**Finding the biaxial strain in the (11-20) plane that gives Hf2TiCN2 (P3m1) a target density**

At which biaxial strain in the (11-20) plane does the density of Hf2TiCN2 (P3m1) come to 10.94 g/cm³, within 0.01 g/cm³? Calculations with PBE in Quantum ESPRESSO 7.5 answer the question. For this question, the data set offers runs at -0.5, 0, +0.5 and +1 % and nowhere else.

The search begins at +1 %, which gives 10.70 g/cm³.
Because the value is too low and stretching a crystal usually lowers its density, the search chooses 0 % next. That run returns 10.86 g/cm³.
Drawing a straight line through the last two results, we expect the target at about −0.50 %. The run at −0.5 %, the nearest option, yields 10.93 g/cm³.
The target, 10.94 g/cm³, is reached within the tolerance, and the search stops.